Target: a band gap of 0.609 eV, within 0.100 eV, among 11 crystals of space group Cmmm. Candidates are calculated sequentially with r2SCAN+rVV10 in the unnamed code. The candidates, with their known values of mean atomic mass, are as follows.

| candidate | mean atomic mass (u) |
|---|---|
| RbKAl2H8 | 16 |
| RbKAl2Br8 | 68 |
| Mn3Cd2Re3Ge4 | 103 |
| HfNb3O8 | 49 |
| Ti4C3O | 30 |
| Mg3ZnO4 | 25 |
| WMo2O9 | 43 |
| HfSiSn2O8 | 48 |
| W2MoO9 | 51 |
| ZrGe3O8 | 36 |
| MnCd2Re5Ge4 | 125 |

Earlier results for crystals of space group Cmmm show that those with a higher mean atomic mass mostly have a smaller band gap, and this guides the choice of the next candidate.

We begin with RbKAl2H8, which gives 3.004 eV. Since the value is too high, W2MoO9 is tried next because of its higher mean atomic mass of 51 u. Its result is 0.563 eV. At 0.563 eV, the value for W2MoO9 is within tolerance, completing the search after two runs.